## Finding the pressure at which AlIn5P6 (P-4m2) reaches a target minimum direct gap

For AlIn5P6 (P-4m2), we look for the pressure that gives a minimum direct gap of 2.1 eV within 0.1 eV. Each run is a calculation with HSE06@PBE in GPAW 26.7.0. Before the present calculations, all structures were relaxed with PBEsol. Calculations can be carried out only at the following settings: 0, 1.5, 3 and 6 GPa.

The run at 3 GPa serves as a starting point and gives 1.9 eV. This is too low. Since a single run does not show in which direction to proceed, a second run is made at 0 GPa. It gives 1.7 eV.

A straight line through the last two runs reaches the target at about 6.0 GPa. The nearest available setting is 6 GPa, which gives 2.1 eV. The result falls within the tolerance, and the search stops after three runs.